## NbCrN (P4/nmm): adjusting biaxial strain in the (001) plane to reach a set maximum zone-centre phonon frequency without LO shift

The question was at which biaxial strain in the (001) plane the maximum zone-centre phonon frequency without LO shift of NbCrN (P4/nmm) reaches 580.4 cm⁻¹, within 2.0 cm⁻¹. We answered it with r2SCAN calculations in the unnamed plane-wave code. Runs were only possible at -1.5, -1, -0.5 and 0 %.

We started at 0 %, which gave 569.0 cm⁻¹. After the first run at the end of the range gave too low a value, the only settings left were on one side of it. We ran −0.5 % next. The result was 581.5 cm⁻¹. This was close enough to 580.4 cm⁻¹, which ended the search after two runs.